## On the thickness of a film with (100) faces required for a prescribed ionisation energy of Al2O3 (C2/m)

This study seeks the thickness of a film with (100) faces that brings the ionisation energy of Al2O3 (C2/m) to 6.987 eV, within 0.009 eV, by means of PBE calculations with CP2K 2026.2. The crystal structures entering these calculations had been optimized with PBEsol. In the present work, only the settings 5.7, 11.5, 17.2 and 22.9 Å were accessible to calculation.

A first calculation is made at 5.7 Å, giving 7.166 eV. A result that is too high at the outermost setting leaves only one direction open. The subsequent run therefore used 17.2 Å, for which the value was 7.040 eV. The direction was right but the step too small. A run at 22.9 Å, further along, gives 6.991 eV. With this result inside the tolerance, the search is complete after three runs in total.